Among 10 crystals of space group Immm, we are looking for a density of 5.45 g/cm³, within 0.30 g/cm³, calculating one candidate after another with PBE in VASP 6.6.1.

Each candidate's mean atomic mass is known in advance, and the list is below.

```
candidate  mean atomic mass (u)
La3LuO2                     104
TiTa2                       137
Nb2PdSe5                     86
KNd2Sb3                     115
Lu2AlSb2                    124
Cd3SnO                       94
Ti2RuC3                      39
InSbTe3                     124
AgAu2                       167
Be2Si                        15
```

In earlier results for crystals of space group Immm, those with a higher mean atomic mass have tended to show a higher density, and we use that to choose the next candidate.

1. The search opens with La3LuO2. Its density is 4.93 g/cm³.
2. Since we fell short, the next candidate is KNd2Sb3, whose mean atomic mass is higher at 115 u. It comes out at 5.51 g/cm³.

That matches the target of 5.45 g/cm³, so this crystal is our answer and the search is done.